The aim was to find the strain along [100] under uniaxial stress at which the uniaxial stress of ZrHfO4 (Pmmn) reached 4.052 GPa, within 0.400 GPa. This was answered with PBEsol calculations in VASP 6.6.1. No runs were possible between or beyond the listed settings, which were -1.6, -0.8, +0.8 and +1.6 %.

The first run, at -1.6 %, gave -4.013 GPa.

With the value so far too low, the search moved to the side indicated by the physics, because more stretching needs more tensile stress. The run at -0.8 % gave -1.980 GPa.

A linear estimate from the last two runs put the target at about +1.57 %. The run was made at +1.6 %, the nearest available, and gave 3.775 GPa.

With this the target was reached within the tolerance. The search took three runs in total.

The runs were made in the following order.

| strain (%) | uniaxial stress (GPa) |
|---|---|
| -1.6 | -4.013 |
| -0.8 | -1.980 |
| 1.6 | 3.775 |